For Al2B3N5 (C2), we search for the biaxial strain in the (001) plane that gives a volume per atom of 7.69 Å³, with a tolerance of 0.03 Å³. The calculations use PET-OMAD-S in UPET 0.3.1. The settings we are able to run are -3, -1.5, 0, +1.5 and +3 %, and no others.

At +3 %, our first calculation gives 7.85 Å³.

It helps to remember that stretching a crystal usually gives it more volume. Our value is too high, so +1.5 % is the next setting on the right side, and it gives 7.69 Å³.

That falls within the tolerance, so the search is finished.